Finding the pressure that gives W3MoS8 (P-6m2) a target minimum direct gap

To find the pressure at which W3MoS8 (P-6m2) has a minimum direct gap of 1.702 eV (within 0.006 eV), I ran a series of r2SCAN calculations in Quantum ESPRESSO. These values refer to structures relaxed beforehand with PBE+D3(BJ). No settings other than 0, 1.5, 3 and 6 GPa can be used for the runs.

At 0 GPa, the calculation gives 1.663 eV. Since the starting point was an extreme setting and the result was too low, the search can only move in one direction. The next candidate is 1.5 GPa, and it yields 1.704 eV. With the result inside the tolerance, the search stops at this point. Exactly 1.702 eV would be expected at about 1.43 GPa, by interpolation between the runs.